We want to find the strain along [11-20] under uniaxial stress at which LaCuO2 (R-3m) has a band gap of 3.794 eV, allowing a tolerance of 0.006 eV. The calculations use HSE06 in the unnamed plane-wave code. The calculations are restricted to the following settings: 0, +1, +2 and +3 %.

We begin at 0 %, which yields 3.868 eV.

With the first run at the extreme setting and its value too high, there is no room to move outward. The search proceeds with +2 % and obtains 3.790 eV.

The search is therefore complete after two runs.

Between the runs, the interpolated setting for exactly 3.794 eV is about +1.90 %.